# The band gap across crystals that contain boron and the search for a match

Among 11 crystals that contain boron, we look for one with a band gap of 1.905 eV, within 0.200 eV, calculating the band gap with LAK in VASP for one candidate at a time. The geometries used throughout were relaxed beforehand with PBE, a different method from the one used for the properties. The mean atomic mass of each candidate is already available, as the following table shows.

```
candidate  structure  mean atomic mass (u)
YAlBN3          P3m1                    28
AlB3N4          P3m1                    14
LaB3O6            C2                    27
Ga2InBN4        P3m1                    40
Al3B5N8           C2                    15
LaB2C2        P4/mbm                    37
OsBC           P-6m2                    71
Ga2InBAs4       P3m1                    71
ZrCo3B2       P6/mmm                    48
ScGa2B3N6       P3m1                    25
Ga2InBP4        P3m1                    49
```

We are guided by earlier results for crystals that contain boron, in which a higher mean atomic mass mostly came with a smaller band gap.

We begin with LaB2C2, whose band gap comes out at 0.000 eV. The result falls short of the target, which points to a lower mean atomic mass. We therefore take Al3B5N8 (15 u) and obtain 3.716 eV. The value lies above the target, so we move to YAlBN3, whose higher mean atomic mass of 28 u should help. It gives 1.938 eV. That result lies within the tolerance, which makes this crystal the one sought. The search took three runs in total.